Which of 14 crystals that contain carbon has a shear modulus of 31.20 GPa, within 5.00 GPa? We compute the shear modulus one candidate at a time with SevenNet-l3i5 in SevenNet.

Earlier calculations give the volume per atom of each candidate:

| candidate | volume per atom (Å³) |
|---|---|
| Si3Sn2C (P321) | 20.9 |
| Si2Ge3C (I-4m2) | 18.5 |
| Ti2Ta5SiC6 (R3m) | 11.8 |
| Ta6P5C (P2/m) | 15.5 |
| HfNbCN (P4/mmm) | 11.6 |
| ZrHfCN (P4/mmm) | 12.4 |
| Ta2NbCN2 (P3m1) | 11.2 |
| Ti3Mo3Si2C4 (P-3m1) | 12.1 |
| ZrHfCO (P3m1) | 12.8 |
| Zr6As5C (C2/m) | 19.4 |
| Ta3NbC4 (P2/c) | 11.3 |
| GeCO4 (Cc) | 11.5 |
| Si6SnC5 (P31m) | 13.0 |
| Ti3Nb3Si2C4 (P3m1) | 12.7 |

The choice is guided by earlier results for crystals that contain carbon: where the volume per atom is larger, the shear modulus is mostly lower. For Ti2Ta5SiC6, the first candidate, the result is 113.86 GPa. Too high. Next is Si2Ge3C, with the larger volume per atom of 18.5 Å³, giving 33.25 GPa. The target, 31.20 GPa, is met within tolerance, so the search ends with this crystal after two runs.